Search among films with (010) faces for a given electron affinity

The question is which of 11 films with (010) faces has an electron affinity of 3.81 eV, within 0.10 eV. The electron affinity is calculated for one candidate at a time with PBE in VASP 6.6.1. Prior to these calculations, the geometries were relaxed using another method, PBEsol.

Earlier calculations provide band gap for all candidates, as summarised below.

```json
[
  {"candidate": "SiGe(010)", "crystal structure": "Ama2", "film": "16.6 Å, H-capped", "band gap (eV)": 0.79},
  {"candidate": "AlH3(010)", "crystal structure": "Pnnm", "film": "11.0 Å", "band gap (eV)": 2.92},
  {"candidate": "CuAgSnSe3(010)", "crystal structure": "Cm", "film": "6.2 Å", "band gap (eV)": 0.16},
  {"candidate": "SrSiN2(010)", "crystal structure": "P2_1/c", "film": "7.3 Å", "band gap (eV)": 1.86},
  {"candidate": "Al4GaAs5(010)", "crystal structure": "Imm2", "film": "10.1 Å", "band gap (eV)": 0.76},
  {"candidate": "La3YO6(010)", "crystal structure": "Cm", "film": "7.7 Å", "band gap (eV)": 2.83},
  {"candidate": "Pb2TeS(010)", "crystal structure": "C2/m", "film": "17.6 Å", "band gap (eV)": 0.81},
  {"candidate": "Li3AuS2(010)", "crystal structure": "Ibam", "film": "16.9 Å", "band gap (eV)": 2.07},
  {"candidate": "Bi4PClO4(010)", "crystal structure": "C2/m", "film": "7.7 Å", "band gap (eV)": 1.05},
  {"candidate": "ZrO2(010)", "crystal structure": "P2_1/c", "film": "10.4 Å", "band gap (eV)": 1.96},
  {"candidate": "Al5InP6(010)", "crystal structure": "Cm", "film": "5.9 Å", "band gap (eV)": 0.52}
]
```

The choice was guided by a trend seen in earlier results for films with (010) faces: a larger band gap mostly comes with a smaller electron affinity.

Starting with Al4GaAs5(010), a value of 4.43 eV is found. As the result is above the target, Bi4PClO4(010) was chosen next for its larger band gap (1.05 eV). This gives 3.43 eV. Taking the last two results as a straight line, the target corresponds to a band gap of roughly 0.94 eV. Pb2TeS(010) (0.81 eV) is the nearest remaining candidate, and 3.80 eV is obtained for it. With the target of 3.81 eV matched within tolerance, the search ends at this crystal after three runs.